Target density of CuAg2C3S3N3 (Cm) and the corresponding share of S replaced by Se

A density of 3.535 g/cm³, within 0.020 g/cm³, was sought for CuAg2C3S3N3 (Cm) by varying the share of S replaced by Se. All runs were performed with r2SCAN in the unnamed plane-wave code. Results can be obtained at 0, 33.3, 66.7 and 100 %, and at no other settings.

At 33.3 %, the first calculation yielded 3.221 g/cm³. As the value was too low and the direction of change was not yet known, a second run was made at 100 %. It gave 3.523 g/cm³. The target of 3.535 g/cm³ was thus met within the tolerance, and no further runs were made.